# Mean nearest-neighbour distance as a selection criterion for crystals of space group P-4m2 that contain nitrogen

From a set of 12 crystals of space group P-4m2 that contain nitrogen, a crystal with a mean nearest-neighbour distance of 2.52 Å, allowing a deviation of 0.02 Å, is to be found. Each candidate is calculated individually in VASP 6.6.1 at the PBE level.

Before the search, the mean atomic mass of each candidate is already available, as shown in the following table.

| candidate | mean atomic mass (u) |
|---|---|
| InBN2 | 38.41 |
| Mn3CuN | 48.47 |
| KAgPbN2 | 76.44 |
| KLiMoN2 | 34.00 |
| Ba2Hf2N3F3 | 73.07 |
| TaInN2F2 | 60.30 |
| RbScFeN2 | 42.86 |
| RbInCuN2 | 58.37 |
| YInAs2N4 | 51.20 |
| In6Sb5N | 109.31 |
| RbTaCuN2 | 71.60 |
| RbCaScN2 | 39.70 |

Among crystals of space group P-4m2 that contain nitrogen, earlier results show that the mean nearest-neighbour distance is mostly larger where the mean atomic mass is higher. The candidates are chosen with this in mind.

1. The search starts with Ba2Hf2N3F3, which gives 2.30 Å.
2. This result is below the target, so a crystal with a higher mean atomic mass is taken next: KAgPbN2, whose mean atomic mass is 76.44 u. It gives 2.51 Å.

The search ends here, since this crystal reaches the target of 2.52 Å within the tolerance after two runs.